At what pressure does the minimum direct gap of HfSnPb2O6 (P4/mmm) come to 3.23 eV, within 0.01 eV? Calculations with LAK in VASP answer this. The crystal structures had been relaxed beforehand with PBE. The available settings are limited to 0, 2.5, 5 and 10 GPa.

The first calculation is done at 0 GPa. It comes out at 3.18 eV. The first run already used a setting at one end of the range, and its result came out too low. That leaves only the settings on one side, so the next run uses 2.5 GPa, which gives 3.21 eV. Drawing a straight line through the last two results, we expect the target near 4.2 GPa. We take the closest available setting, 5 GPa, and get 3.23 eV. The result is close enough to the target, so we are done after three runs.